Target: formation energy of -0.237 eV/atom, tolerance 0.050 eV/atom, among 10 crystals of space group P-6m2 that contain sulfur. Formation energy is computed per candidate, using PBE in VASP 6.6.1. For each candidate, volume per atom is already known from earlier calculations:

```
candidate,volume per atom (Å³)
Al4PS3N,17.17
VAu2CS,17.06
Ni3GeS4O,15.54
Y2BeP2S,25.15
Ti3SeS2,15.64
BaSrGe2S6,23.57
La2SnS2N2,20.89
La2Se2S,35.11
Ni2SeS,14.46
Fe2SeS,13.34
```

Among crystals of space group P-6m2 that contain sulfur, earlier results link a larger volume per atom to a lower formation energy in most cases. The search uses this to pick the next candidate.

First candidate: Al4PS3N. Formation energy: -0.361 eV/atom. Result too low. Next candidate Ni3GeS4O, volume per atom 15.54 Å³, smaller than before. Result -0.232 eV/atom. This crystal is the one the search was looking for.